The question was at which biaxial strain in the (001) plane the volume per atom of Ti5Se4 (I4/m) reached 18.03 Å³, within 0.04 Å³. It was answered with r2SCAN calculations in VASP. Runs were available for -1.5, -0.75, 0, +0.75 and +1.5 %, and only for these.

A first run was made at 0 %. It gave 18.23 Å³. The result up to this point was too high, and stretching a crystal usually gives it more volume. The search accordingly moved to -0.75 %, where the value was 18.04 Å³. Since this met the target within the tolerance, the search was complete after two runs.